Target: a formation energy of -1.0945 eV/atom within 0.0700 eV/atom, among 10 crystals of space group P4mm. Each candidate is calculated in turn with vdW-DF-cx in SIESTA. From previous calculations, the candidates have the following mean nearest-neighbour distances:

```
candidate,mean nearest-neighbour distance (Å)
MgSnS2,2.586
HgSnS2,2.661
GePbO2,2.168
CuSn3O4,2.151
CdSnO2,2.232
Cr4Te3Se,2.531
MgSn3O4,2.167
MgGeO2,2.028
Ni3Ag3Sn2,2.667
ZnSn3O4,2.169
```

In earlier results for crystals of space group P4mm, mean nearest-neighbour distances and formation energies mostly rise together: a larger mean nearest-neighbour distance usually means a higher formation energy. This guides the choice.

For GePbO2, the first candidate, formation energy is -1.2480 eV/atom. Since the result falls short, the next pick has a larger mean nearest-neighbour distance: ZnSn3O4 at 2.169 Å, yielding -1.4013 eV/atom. The result for ZnSn3O4 runs against the rule of thumb, showing that more than mean nearest-neighbour distance matters. The search continues. Since the target is undershot, the next candidate is CdSnO2, whose mean nearest-neighbour distance is larger at 2.232 Å, and it returns -1.0969 eV/atom. Match found after three runs: this crystal meets -1.0945 eV/atom within tolerance.